**Ionisation energy of WS2 (P6_3/mmc) as a function of number of layers**

Calculations with r2SCAN+rVV10 in VASP 6.6.1 are used to find the number of layers at which WS2 (P6_3/mmc) attains an ionisation energy of 5.551 eV, to within 0.030 eV. The crystal structures were relaxed beforehand with rev-vdW-DF2. Runs can be carried out at 1, 2, 3 and 4 layers, and at no other setting.

The search begins at 3 layers, where the result is 5.436 eV. To learn which way to move from a value below the target, a second calculation is carried out at 1 layer. It gives 5.915 eV. Since the results at 1 layer and 3 layers bracket the target, 2 layers is chosen next. The run gives 5.560 eV. This is within the tolerance, and the search ends after three runs.